Goal: a formation energy of −0.574 eV/atom, within 0.090 eV/atom, among 14 crystals that contain lithium. Candidates are run singly with r2SCAN in VASP 6.6.1.

Earlier calculations give the mean nearest-neighbour distance for each candidate:

| candidate | mean nearest-neighbour distance (Å) |
|---|---|
| Li2MgIn (Heusler) | 2.88 |
| Li2TaBiO6 (R3) | 1.98 |
| Li2AgBi (Cmcm) | 2.84 |
| Li2SiO3 (Cmc2_1) | 1.72 |
| Sr2LiReO6 (Fm-3m) | 2.08 |
| LiBi (CsCl type) | 3.11 |
| Li7BiO6 (R3) | 1.93 |
| NaLiY2Se4 (Cm) | 2.80 |
| LiPt2Sn (Heusler) | 2.73 |
| LiNbSO (C2/m) | 2.19 |
| LiIn (Fd-3m) | 2.95 |
| LiSbSe2 (I4_1/amd) | 2.83 |
| CsLiS (P6_3/mmc) | 2.85 |
| LiTi2BiO6 (R3) | 1.94 |

The choice is guided by earlier results for crystals that contain lithium: where the mean nearest-neighbour distance is larger, the formation energy is mostly higher as well.

First run: LiNbSO, giving −1.924 eV/atom. Li2MgIn follows, chosen for its larger mean nearest-neighbour distance of 2.88 Å. Result: −0.285 eV/atom. Estimating linearly, the target corresponds to a mean nearest-neighbour distance of about 2.76 Å. LiPt2Sn, at 2.73 Å, is run next and gives −0.619 eV/atom. This is close enough to −0.574 eV/atom. The crystal sought has been found after three runs.